Runs with MACE-MPA-0 in MACE were made to find the biaxial strain in the (001) plane at which ScTiCu2 (P4/mmm) had a density of 5.761 g/cm³, within 0.008 g/cm³. The workflow allowed runs at -3.6, -2.4, -1.2 and 0 % and at no other settings.

The first run, at 0 %, gave 5.700 g/cm³. Because stretching a crystal usually lowers its density, a result that was too low indicated which side to search next. The workflow ran -1.2 % and obtained 5.761 g/cm³. The result lay close enough to the target of 5.761 g/cm³, so the search stopped here.